The question addressed here is which of 8 crystals that contain chlorine has a band gap of 2.6 eV, within 0.2 eV. The band gap is calculated with WC in FLEUR MaX-R8.1 for one candidate at a time. The calculations start from crystal structures that had already been relaxed with PBE+D3(BJ). The table below lists the candidates together with their mean atomic mass, which is already known.

| candidate | mean atomic mass (u) |
|---|---|
| CdCl2 (P6_3mc) | 61.1 |
| ScCuBr2Cl2 (Cm) | 56.5 |
| K2CaH2Cl2 (P4/mmm) | 27.3 |
| Mg2ZnCdCl8 (P-1) | 42.5 |
| InAuCl4 (C2/m) | 75.6 |
| NbAlBi2Cl2 (P2/m) | 101.5 |
| ZnCl2 (R-3m) | 45.4 |
| TaMoAs2Cl2 (P-6m2) | 82.9 |

For crystals that contain chlorine, earlier results indicate that a higher mean atomic mass mostly comes with a smaller band gap. This relation is used to direct the search.

Starting with NbAlBi2Cl2, the calculation gives a band gap of 0.0 eV. This falls short of the target, and the search therefore turns to a crystal with a lower mean atomic mass, namely CdCl2 (61.1 u). Its result is 3.4 eV. From a straight line through the last two results, the target should correspond to a mean atomic mass of roughly 70.6 u, and the nearest remaining candidate, InAuCl4 with 75.6 u, gives 0.8 eV. Across the three runs carried out, no crystal met the requirement. The guiding rule and the values already obtained indicate that the desired mean atomic mass should lie between 61.1 u and 75.6 u, and because none of the untried candidates falls inside these bounds, the search was brought to an end. The nearest value was found for CdCl2, namely 3.4 eV.